We seek a crystal among 11 crystals that contain lithium with a transverse speed of sound of 1.143 km/s, within 0.100 km/s. The transverse speed of sound is computed for one candidate at a time. The calculations use PET-OMAD-S in UPET 0.3.1. Each candidate's volume per atom was calculated before. The values are listed here.

| candidate | volume per atom (Å³) |
|---|---|
| Li3NbTe3S (R3m) | 31.7 |
| LiBi (P4/mmm) | 23.1 |
| LiAlW2O8 (P2) | 10.3 |
| Li5Mg3 (Cmmm) | 19.9 |
| LiAl2Ru (Heusler) | 13.3 |
| Li3NbS4 (P-43m) | 27.3 |
| LiPb (CsCl type) | 21.6 |
| LiMgPdSn (F-43m) | 16.6 |
| LiBeP (P4/nmm) | 12.8 |
| Li2AlPt (F-43m) | 13.4 |
| Li2TaNbO6 (R-3) | 10.6 |

Earlier results for crystals that contain lithium show a pattern. Those with a larger volume per atom mostly have a lower transverse speed of sound. This guides the choice.

The first calculation is for LiBeP. It yields 4.734 km/s.

The result lies above the target. So we move to a larger volume per atom. Li3NbTe3S, with 31.7 Å³, gives 1.140 km/s.

That is the crystal we wanted. The search took two runs.